We searched for the pressure that gave Ta3VO10 (Pm) a lattice parameter c of 7.5104 Å, within 0.0100 Å. The calculations used PBEsol+U in SIESTA. The available settings were 0, 3, 6 and 12 GPa. No others could be used.

We started at 12 GPa. The result was 7.4211 Å.
So far the result was too low. It is known that pressure usually shortens the lattice parameters. That pointed to 6 GPa as the next setting. The run gave 7.5123 Å.
The result was close enough to the target of 7.5104 Å. The search ended after two runs.